The question was which of these 9 crystals that contain calcium reaches a band gap of 3.1 eV, give or take 0.2 eV. I worked through them one by one with PBE0 in VASP. Before these calculations I had relaxed the crystal structures with PBEsol.

The mean atomic mass is already known for every candidate, and I list it below.

| candidate | mean atomic mass (u) |
|---|---|
| Rb2Ca2BrCl5 (Cmmm) | 50.82 |
| CaTi2PbO6 (I-42m) | 43.90 |
| SrCaHfSnO6 (I-4) | 52.09 |
| Ca2TeSe (P4/mmm) | 71.68 |
| Ca6As2Br3Cl3 (Pmmm) | 52.60 |
| SrCa2SbN (P4/mmm) | 60.71 |
| CaCdF4 (Cmmm) | 38.08 |
| Sr2CaSbN (P4/mmm) | 70.22 |
| CaZnF4 (Cmmm) | 30.24 |

For crystals that contain calcium, previous results suggest that a higher mean atomic mass tends to mean a smaller band gap, and I picked candidates accordingly. The first candidate was Rb2Ca2BrCl5. Its band gap is 6.7 eV. Too high. Next I took Sr2CaSbN, whose mean atomic mass is higher (70.22 u), and got 1.5 eV. The last two points, on a straight line, suggest a mean atomic mass of about 64.25 u. Among those left, SrCa2SbN is nearest with 60.71 u. It came out at 1.6 eV. That was too low. I tried Ca6As2Br3Cl3 next, with a mean atomic mass of 52.60 u, which is lower, and found 3.2 eV. So this is the crystal I was looking for, and I stopped after four runs.